Among 10 films that contain palladium, we look for a work function of 5.34 eV, allowing 0.04 eV. Candidates are calculated one after another with r2SCAN in VASP 6.6.1. The table below lists the mean nearest-neighbour distance for every candidate, taken from earlier calculations.

| candidate | crystal structure | film | mean nearest-neighbour distance (Å) |
|---|---|---|---|
| LaPd2Sb2(100) | P4/nmm | 4.6 Å | 2.737 |
| PdPtSi2(010) | Pmc2_1 | 18.0 Å | 2.409 |
| PdIrGe(100) | P4/nmm | 5.8 Å | 2.453 |
| Pd3Sn(111) | Cu3Au type | 13.8 Å | 2.802 |
| NiPdSi2(010) | Pmn2_1 | 16.1 Å | 2.336 |
| Ag2PdSn(100) | Pmmn | 4.7 Å | 2.713 |
| SrPd2Ge2(100) | I4/mmm | 4.4 Å | 2.581 |
| PdIr5(10-10) | P-3m1 | 4.7 Å | 2.580 |
| PdF2(001) | rutile | 6.9 Å | 1.999 |
| PdPtSi(010) | Amm2 | 3.7 Å | 2.339 |

In earlier results for films that contain palladium, candidates with a larger mean nearest-neighbour distance were mostly those with a smaller work function. This informs which one we try next.

The first result, for PdPtSi2(010), is 4.81 eV. Since the value falls short, we try PdF2(001), whose mean nearest-neighbour distance is smaller at 1.999 Å. It gives 5.34 eV. This is the crystal we were after, which completes the search.